**Finding the biaxial strain in the (110) plane that gives LaAs (rock salt) a target density**

We search for the biaxial strain in the (110) plane at which the density of LaAs (rock salt) reaches 6.016 g/cm³ within 0.006 g/cm³, computing each run with PBE in GPAW. The setup permits runs at -1.5, -1, -0.5 and 0 %. No intermediate or further settings enter the calculation.

Starting at 0 %, we find 5.973 g/cm³.

The current value is too low. Since stretching a crystal usually lowers its density, the search moves to −1 %, which gives 6.051 g/cm³.

A straight line through the two latest runs points to about −0.55 %. The closest available setting, −0.5 %, returns 6.012 g/cm³.

The value falls within the tolerance. We stop the search.